### Thickness of a film with (0001) faces as a means of setting the band gap of In2O3 (R-3c)

We determine the thickness of a film with (0001) faces at which the band gap of In2O3 (R-3c) reaches 1.381 eV to within 0.020 eV, using revPBE+D3(BJ) calculations in CP2K. The crystal structures had previously been relaxed with PBEsol. The search is restricted to the discrete settings 7.3, 9.7, 12.1 and 14.6 Å.

Starting at 7.3 Å, we obtain 1.713 eV.

With the extreme setting yielding an excessive value in the first run, the remaining candidates all lie on a single side. The subsequent calculation at 12.1 Å returns 1.372 eV. This value meets the target within the tolerance, and no further calculations are required.